Adjustment of biaxial strain in the (001) plane to set the in-plane stress of ZrO2 (P2_1/c)

The in-plane stress of ZrO2 (P2_1/c) was to be brought to -10.8 GPa, within 1.0 GPa, by choice of the biaxial strain in the (001) plane. The runs used PET-OMAD-S in UPET. The set of settings was fixed in advance at -3, -1.5, +1.5 and +3 %, so runs could be made at these values only.

At +3 %, the first run gave 10.6 GPa. With the value so far too high, the search moved to the side indicated by the physics, because more stretching needs more tensile stress. The run at +1.5 % gave 5.6 GPa.

From the last two runs, a linear estimate pointed to about -3.4 %. At -3 %, the nearest setting available, the result was -11.3 GPa. With this the target was reached within the tolerance. The search took three runs in total.

A record of all runs, in the order in which they were performed, is given below.

| strain (%) | in-plane stress (GPa) |
|---|---|
| 3 | 10.6 |
| 1.5 | 5.6 |
| -3 | -11.3 |